For SnPbTeSe (P4/mmm), the pressure is varied until the calculated lattice parameter c equals 6.060 Å within 0.006 Å. All runs use LDA in GPAW. Calculations are available only at the following settings: 0, 1, 2, 3 and 4 GPa.

The search begins at 0 GPa, which gives 6.128 Å. At this stage the result is too high. It is known that pressure usually shortens the lattice parameters. The search therefore moves to 1 GPa, where the value is 6.092 Å.

From a straight line through the previous two points, the target should be reached at roughly 1.9 GPa. The next run, at 2 GPa, gives 6.058 Å. The result agrees with the target of 6.060 Å within the tolerance, so no further runs are needed.